Here we go through 10 crystals that contain hafnium, calculating the band gap of one at a time with LDA in GPAW 26.7.0, until one reaches 3.38 eV within 0.20 eV. The crystal structures were relaxed beforehand with PBE. We already know the mean atomic mass of all candidates. It is listed here.

```json
[
  {"candidate": "HfSi2O6", "structure": "C2", "mean atomic mass (u)": 36.7},
  {"candidate": "MgHfO3", "structure": "I4/mcm", "mean atomic mass (u)": 50.2},
  {"candidate": "Zr3HfO8", "structure": "Immm", "mean atomic mass (u)": 48.3},
  {"candidate": "HfFeGe", "structure": "P-62m", "mean atomic mass (u)": 102.3},
  {"candidate": "HfGe2SnO6", "structure": "P4/mmm", "mean atomic mass (u)": 53.8},
  {"candidate": "BaSc2HfO6", "structure": "R32", "mean atomic mass (u)": 50.2},
  {"candidate": "BaHfGe", "structure": "P4/nmm", "mean atomic mass (u)": 129.5},
  {"candidate": "MgHfO3", "structure": "R3c", "mean atomic mass (u)": 50.2},
  {"candidate": "HfSn3S4O4", "structure": "Cmmm", "mean atomic mass (u)": 60.6},
  {"candidate": "HfSiGeO6", "structure": "P2", "mean atomic mass (u)": 41.7}
]
```

The choice is guided by a trend seen in earlier results for crystals that contain hafnium: a higher mean atomic mass mostly means a smaller band gap.

The search begins with HfGe2SnO6. Its calculated band gap is 1.37 eV.

We need a higher value, so we choose HfSi2O6 with its lower mean atomic mass of 36.7 u. It gives 4.80 eV.

A linear estimate from the last two results places the target near a mean atomic mass of 43.8 u. The closest remaining candidate is HfSiGeO6, with 41.7 u. It gives 4.13 eV.

The result is above the target. Next is MgHfO3 (I4/mcm), with a higher mean atomic mass of 50.2 u, which gives 1.99 eV.

From the last two results, a linear estimate suggests a mean atomic mass of about 44.7 u. We take Zr3HfO8, the nearest remaining crystal at 48.3 u, and get 3.50 eV.

This crystal meets the target of 3.38 eV, so the search stops after five runs.